The aim is to find the biaxial strain in the (001) plane that brings the minimum direct gap of Ga3AlAs4 (P-4m2) to 1.446 eV within 0.020 eV, using r2SCAN+D3(BJ) calculations performed in the unnamed code. The available runs are restricted to the settings -1, 0, +1 and +2 %.

The first run, at 0 %, gives 1.390 eV.

As the value is too low and its dependence on the setting is not yet known, the next run is placed at -1 %. It gives 1.442 eV.

The result agrees with the target of 1.446 eV within the tolerance, so no further run is needed.